**The band gap of MnBiSbTe4 (single layer) as a function of biaxial strain in its plane**

This section determines the biaxial strain in its plane at which the band gap of MnBiSbTe4 (single layer) reaches 0.595 eV, within 0.010 eV. The answer is obtained from r2SCAN+rVV10 calculations in VASP. Geometries were taken from a prior relaxation with PBE. The available runs are restricted to the settings 0, +1.2, +2.4 and +3.6 %.

The search starts at 0 %, where the result is 0.841 eV. Because the initial run was made at the extreme setting and its value was too high, the search could continue in one direction only. At +2.4 % the value is 0.697 eV. Drawing a straight line through the two most recent results gives about +4.1 % for the target. The run at +3.6 %, the nearest available setting, gives 0.589 eV. The result agrees with the target of 0.595 eV within the tolerance, so no further run is needed.